This section describes a search for the pressure at which the calculated linear thermal expansion coefficient at 300 K of ScNi (CsCl type) equals 7.7 ×10⁻⁶/K within 0.2 ×10⁻⁶/K. All runs used PBEsol as implemented in VASP. Runs are available at 0, 4, 8 and 12 GPa and at no other settings.

We began at 0 GPa, which yields 12.2 ×10⁻⁶/K. Since the first run was made at an extreme setting and the value obtained was too high, the remaining settings all lie on one side. Of these, 4 GPa is the next, and it gives 10.2 ×10⁻⁶/K. From the last two runs, a linear estimate puts the target at approximately 9.0 GPa. At 8 GPa, the closest available setting, the value is 8.8 ×10⁻⁶/K. A straight line through the last two runs reaches the target at about 11.1 GPa. The nearest available setting is 12 GPa, which gives 7.7 ×10⁻⁶/K. As this falls within the tolerance, the search stops, having taken four runs in total.